# Finding the biaxial strain in the (11-20) plane at which MgAl2C2 (P-3m1) reached a chosen in-plane stress

For MgAl2C2 (P-3m1), the biaxial strain in the (11-20) plane was varied to bring the in-plane stress to 1.97 GPa, within 0.50 GPa. Each run was a PET-OMat-S calculation in UPET 0.3.1. For this question, the available settings were -1.6, -0.8, +0.8 and +1.6 %, and each run used one of these values.

The first run, at −1.6 %, gave −5.07 GPa.

At this point the value was too low. From physics, more stretching needs more tensile stress. Following this, +0.8 % was run next and gave 2.16 GPa.

The result was within the tolerance, and the search ended here after two runs.

Interpolating between the runs, exactly 1.97 GPa would have been reached at about +0.737 %.